To determine at which biaxial strain in the (001) plane the mean nearest-neighbour distance of Ba2HfTiO6 (Pmm2) comes to 2.134 Å (within 0.001 Å), we performed a series of PBEsol calculations with VASP 6.6.1. Runs can be carried out only at -1, -0.5, 0, +0.5 and +1 %, with no intermediate settings.

A first calculation at +1 % gives a value of 2.145 Å. So far the value is too high. It is known that stretching a crystal usually moves its atoms apart, and the search therefore continues with +0.5 %, for which we obtain 2.142 Å. From a straight line through the last two points, the target should lie at roughly -0.83 %. The run at -1 %, the nearest setting available, yields 2.127 Å. According to a linear estimate from the last two runs, the target is reached at about -0.30 %. At -0.5 %, the closest available setting, we find 2.132 Å. The target thus lies between the results at -0.5 % and +0.5 %, so the next run was made at 0 %, between the two, giving 2.137 Å. Between the neighbouring settings -0.5 % and 0 %, the result passes through the target of 2.134 Å, yet neither of them lies within the tolerance. The setting -0.5 % comes closest, giving 2.132 Å, and a straight line between the two results reaches the target at about -0.30 %.